For CaMnFeP2 (I-4m2), which biaxial strain in the (001) plane gives a volume per atom of 13.87 Å³ within 0.03 Å³? Calculations with PBEsol in Quantum ESPRESSO decide. Runs can be made only at -2, -1, 0, +1 and +2 %.

At 0 %, the first run gives 14.11 Å³.

The value so far is too high. Since stretching a crystal usually gives it more volume, the next setting is −2 %, on the side this indicates. It gives 13.86 Å³. The target is 13.87 Å³, and this result is within the tolerance. Total: two runs.